## Searching crystals that contain tungsten for a target Fermi velocity

Which of 13 crystals that contain tungsten has a Fermi velocity of 3.744 ×10⁵ m/s, within 0.200 ×10⁵ m/s? You calculate the Fermi velocity for one candidate at a time with RPBE in SIESTA 5.4.2.

Earlier calculations give the mean nearest-neighbour distance for every candidate. We collect these values in the following table.

\begin{tabular}{lrr}
\hline
candidate & structure & mean nearest-neighbour distance (Å) \\
\hline
TiCuRuW & P4mm & 2.633 \\
TiWN & P3m1 & 2.110 \\
RuW & P4/mmm & 2.769 \\
WS3 & ReO3 type & 2.360 \\
TiCuPtW & P4mm & 2.660 \\
NbWMo2 & Imm2 & 2.771 \\
Pt3W & I4/mmm & 2.781 \\
WMo & R-3m & 2.738 \\
VWN2 & Imm2 & 2.136 \\
Al3W & I4/mmm & 2.720 \\
RhW & P4/mmm & 2.768 \\
WMo & CsCl type & 2.761 \\
TiNiCuW & P4mm & 2.575 \\
\hline
\end{tabular}

We pick candidates with a simple rule that holds for crystals that contain tungsten: a larger mean nearest-neighbour distance usually comes with a higher Fermi velocity. You start with TiCuPtW, which gives 1.885 ×10⁵ m/s. Since the value falls short of the target, Pt3W comes next, with a larger mean nearest-neighbour distance of 2.781 Å. It gives 4.104 ×10⁵ m/s. Joining the last two results by a straight line, you expect the target at a mean nearest-neighbour distance of about 2.761 Å. You pick WMo (CsCl type), at 2.761 Å, and get 6.005 ×10⁵ m/s. The rule of thumb fails for WMo (CsCl type), whose result lies further from the target. Other factors besides the mean nearest-neighbour distance matter, and the search continues. To bring the value down, you take Al3W, with a smaller mean nearest-neighbour distance (2.720 Å), and obtain 3.771 ×10⁵ m/s. That matches the target of 3.744 ×10⁵ m/s, and the search ends after four runs.